The question is at which share of Be replaced by Zn the volume per atom of Be (hcp) reaches 7.951 Å³, within 0.300 Å³. Calculations with PBEsol in GPAW 26.7.0 answer it. The calculations cover only the settings 0, 33.3, 50, 83.3 and 100 %.

A first run is made at 50 %. The result is 10.924 Å³. This lies above the target. To find the direction, a second run is made at 83.3 %. The result is 12.995 Å³. A straight line through the last two points crosses the target at about 2 %. The run at 0 %, the nearest setting, gives 7.963 Å³. This lies close enough to the target of 7.951 Å³. The search stops after three runs.